Using GFN1-xTB in tblite 0.8.0, we search for the pressure at which the lattice parameter c of Si5SnC6 (P3m1) lies within 0.02 Å of 15.74 Å. In this exercise the calculations can be carried out only at the settings 0, 5, 10 and 15 GPa, so the answer must be chosen from among these values.

We begin at 0 GPa and obtain 15.88 Å. So far the value is too high. Since pressure usually shortens the lattice parameters, the next setting should lie on the side that corrects this, and we therefore try 5 GPa, which gives 15.75 Å. That is close enough to 15.74 Å to meet the tolerance, and the search is therefore finished.